Which of 9 crystals that contain calcium has an effective electron mass of 3.03 mₑ, within 0.02 mₑ? The effective electron mass is calculated for one candidate at a time with PBE in SIESTA. Earlier calculations give the following values of band gap for the candidates.

```
candidate    structure  band gap (eV)
Ca2SiCO6           R32          3.758
CaZn2O3             C2          1.839
CaZr2PbO6         Amm2          3.174
Ca2ZnCl2O2      I4/mmm          2.167
NaCa2Nb3O10     P4/mmm          1.497
CaLa4ZnSe8         I-4          1.093
CaZn2CdO4           Pm          1.003
SrCaHf2O6         Pmm2          3.637
CaWO4           I4_1/a          3.964
```

In earlier results for crystals that contain calcium, those with a larger band gap were mostly the ones with a larger effective electron mass. This is used to pick the next candidate.

The search begins with Ca2SiCO6, which gives 0.74 mₑ.

With the value below the target, CaWO4 is tried next for its larger band gap of 3.964 eV. The result is 3.04 mₑ.

With this crystal found, the search is complete after two runs.